The exercise asked at which pressure the maximum zone-centre phonon frequency without LO shift of AlPd (CsCl type) reached 300 cm⁻¹, within 3 cm⁻¹. Calculations with PBEsol in CP2K were used to answer it. Runs could be carried out only at 0, 5, 10 and 20 GPa, so the search was restricted to these settings.

We began at 5 GPa and obtained 256 cm⁻¹. Too low, but one run alone did not reveal which way to move. A run at 20 GPa followed and gave 298 cm⁻¹. With the result inside the tolerance around the target of 300 cm⁻¹, the search finished after two runs.